### Adjusting the biaxial strain in the (0001) plane to set the mean nearest-neighbour distance of ZnS (P6_3mc)

The aim was to find the biaxial strain in the (0001) plane that brings the mean nearest-neighbour distance of ZnS (P6_3mc) to 2.3589 Å, within a tolerance of 0.0010 Å, on the basis of PET-OMat-S calculations carried out in UPET 0.3.1. Runs can be carried out only at -2.25, -1.5, -0.75 and 0 %, with no intermediate settings.

The search starts at −1.5 % with a result of 2.3393 Å. It is known that stretching a crystal usually moves its atoms apart. As the value reached so far is too low, the search moves to the side this points to, where −0.75 % gives 2.3489 Å. The linear estimate based on the last two runs is about +0.03 %, and the closest setting that can be used, 0 %, gives 2.3587 Å. With this result inside the tolerance, the search stops, having taken three runs in total.